Among 14 crystals that contain manganese, one is to be found whose maximum atomic spin moment equals 3.45 μB within a tolerance of 0.10 μB. The candidates are calculated one after another, with WC in GPAW. The mean nearest-neighbour distance of each candidate is known from earlier calculations and is listed in the table below.

```
candidate           mean nearest-neighbour distance (Å)
MnNi2Sb (Heusler)                                  2.59
MnCo2Ge (Heusler)                                  2.46
Mn3AlC (Pm-3m)                                     2.04
MnGaPt2 (Heusler)                                  2.67
MnCu3 (Cu3Au type)                                 2.58
MnFe2Si (Heusler)                                  2.40
Mn3GaC (Pm-3m)                                     2.05
MnAg3 (Cu3Au type)                                 2.85
RbMnSb (P4/nmm)                                    3.01
MnPt3 (Cu3Au type)                                 2.75
MgMn (CsCl type)                                   2.73
RbMnBi (P4/nmm)                                    3.11
MnNi3 (Cu3Au type)                                 2.48
MnAlCo2 (Heusler)                                  2.44
```

For crystals that contain manganese, earlier results indicate that the maximum atomic spin moment is mostly larger where the mean nearest-neighbour distance is larger. This trend is used in choosing the next candidate.

A first calculation is made for RbMnBi, giving 3.88 μB. This is too high, so a crystal with a smaller mean nearest-neighbour distance is taken next: RbMnSb, whose mean nearest-neighbour distance is 3.01 Å. It gives 3.64 μB. If the last two results are joined by a straight line, the target corresponds to a mean nearest-neighbour distance of roughly 2.93 Å. Among those not yet calculated, MnAg3 (2.85 Å) is nearest, and the result is 3.93 μB. The outcome for MnAg3 moves away from the target, so the mean nearest-neighbour distance is seen to be an imperfect guide. The search is continued with the remaining candidates. A value above the target calls for a crystal with a smaller mean nearest-neighbour distance. The choice falls on MnGaPt2 (2.67 Å), which yields 3.58 μB. The linear estimate from the last two results is a mean nearest-neighbour distance of about 2.60 Å. Since MnNi2Sb, at 2.59 Å, is the closest candidate remaining, it is calculated next, giving 3.38 μB. Since the target of 3.45 μB is met within the tolerance, this crystal is taken as the answer.